**Search among crystals of three elements for a target Young's modulus**

The target is a Young's modulus of 70.6 GPa, within 10.0 GPa. The candidates are 11 crystals of three elements. Each run uses SevenNet-0+D3(BJ) in SevenNet 0.13.0 on one candidate. Earlier calculations give the volume per atom for every candidate. They are listed below.

| candidate | volume per atom (Å³) |
|---|---|
| Si3SnO8 (P2) | 8.8 |
| GaInAs2 (R3m) | 25.7 |
| Mg2Br3Cl (P2/m) | 25.8 |
| Sc6GaN7 (Immm) | 10.9 |
| MoTeSe (P-6m2) | 22.2 |
| Hf3SeS5 (Cm) | 21.8 |
| HfSnCl8 (P2) | 26.5 |
| WMoTe4 (Cm) | 24.4 |
| Zr3Hf2O10 (R-3m) | 11.0 |
| In2TeSe (P3m1) | 32.4 |
| Ga4SeS3 (Cm) | 22.4 |

The choice of candidates is guided by earlier results. For crystals of three elements, those with a larger volume per atom mostly have a lower Young's modulus.

The search starts with WMoTe4. The result is 46.9 GPa.

The target is higher than this. A smaller volume per atom is needed. Ga4SeS3, with 22.4 Å³, yields 34.5 GPa.

Contrary to the rule of thumb, Ga4SeS3 moved the result away from the target. Other factors besides the volume per atom play a part. The search goes on from here. Since the value is too low, a candidate with a smaller volume per atom is chosen next. This is Hf3SeS5, whose volume per atom is 21.8 Å³, and its result is 63.7 GPa.

The result matches the target of 70.6 GPa within the tolerance. The search ends with this crystal.